Which of 12 crystals that contain lanthanum has a mean nearest-neighbour distance of 2.875 Å, within 0.040 Å? To answer this, MACE-MPA-0 calculations in MACE were run for one candidate at a time. The candidates and their known mean atomic masses are listed below.

```
candidate           mean atomic mass (u)
LaCu2Si2 (I4/mmm)                  64.43
RbLaMg2O4 (P4/mmm)                 42.12
La5YO9 (R3)                        61.83
KLaZr2O6 (Fm-3m)                   45.64
LaPd3 (Cu3Au type)                114.54
La2CdRh2 (P4/mbm)                 119.21
LaRu2Ge2 (I4/mmm)                  97.26
LaGa2BiO6 (P-3m1)                  58.33
La2TaPO8 (Cm)                      51.48
LaCoP3 (C2/m)                      58.15
LaYGa2O6 (R32)                     46.33
LaAl2BiO6 (R3)                     49.78
```

Earlier data on crystals that contain lanthanum linked a higher mean atomic mass with a larger mean nearest-neighbour distance in most cases. This relation, limited to crystals that contain lanthanum, directed the search.

Candidate 1, LaAl2BiO6, gave a mean nearest-neighbour distance of 2.021 Å. The result lay below the target. The next candidate, LaPd3, had a higher mean atomic mass (114.54 u) and gave 3.006 Å. The last two results, joined by a straight line, pointed to a mean atomic mass of about 105.93 u. Among the remaining crystals, LaRu2Ge2 was closest at 97.26 u, giving 2.643 Å. Across three runs, the closest result was 3.006 Å, obtained for LaPd3. The search rule and these results indicated that the wanted crystal should have a mean atomic mass between 97.26 u and 114.54 u. None of the untried candidates fell between these values, so the search ended without a match.